Calculations with GLLB-SC in GPAW are used to find the pressure at which the minimum direct gap of Zn2SeS (R3m) equals 2.78 eV to within 0.02 eV. Before these calculations, all structures were relaxed with r2SCAN. Within this work, runs are possible at 0, 1.5, 3 and 4.5 GPa and at no other settings.

At 3 GPa, the first run yields 2.81 eV. The value is too high. Which way to move is not yet known from one run, so 0 GPa is tried next and gives 2.62 eV.

Between 0 GPa and 3 GPa the target must be reached, so a run is made at 1.5 GPa, giving 2.72 eV. No setting reaches the target. The neighbouring settings 1.5 GPa and 3 GPa give results on either side of 2.78 eV, but neither lies within the tolerance. The closer of the two is 3 GPa, with 2.81 eV. A straight line between the two results reaches the target at about 2.5 GPa.